Which of 11 crystals of space group R3m has a Fermi velocity of 2.997 ×10⁵ m/s, within 0.300 ×10⁵ m/s? The Fermi velocity is calculated with r2SCAN+SOC in the unnamed plane-wave code, one candidate at a time. Geometries were taken from a prior relaxation with r2SCAN. The candidates and their known mean atomic masses are:

| candidate | mean atomic mass (u) |
|---|---|
| TiVC | 36.94 |
| NbAlC | 43.97 |
| InAgSn | 113.80 |
| HfNbC | 94.47 |
| CuAgSn | 96.71 |
| AgAuSn | 141.18 |
| TiTaC | 80.28 |
| TiNbC | 50.93 |
| TiWCN | 64.43 |
| GaAgSn | 98.77 |
| ZrNbC | 65.38 |

For crystals of space group R3m, earlier results link the mean atomic mass to the Fermi velocity: where the mean atomic mass is higher, the Fermi velocity is mostly higher. The choice of candidates follows this.

The first candidate is NbAlC, with a Fermi velocity of 5.903 ×10⁵ m/s. Too high, so the search moves to a lower mean atomic mass. TiVC, with 36.94 u, gives 2.842 ×10⁵ m/s. The crystal matches the target of 2.997 ×10⁵ m/s. The search ends after two runs.